How the biaxial strain in the (001) plane can be chosen to give ZnCdCu4Sn2S8 (C2) a required density

The task is to find the biaxial strain in the (001) plane at which ZnCdCu4Sn2S8 (C2) has a density of 4.691 g/cm³, allowing a deviation of 0.010 g/cm³. To do so, we perform calculations with r2SCAN in VASP 6.6.1. It should be kept in mind that runs are possible at -2, -1, 0, +1 and +2 % and at no other settings.

The first run, at +2 %, gives 4.578 g/cm³.

The value so far is too low. We know that stretching a crystal usually lowers its density, so the next setting to try is 0 %. It gives 4.686 g/cm³. The value agrees with the target of 4.691 g/cm³ within the tolerance, which concludes the search after two runs.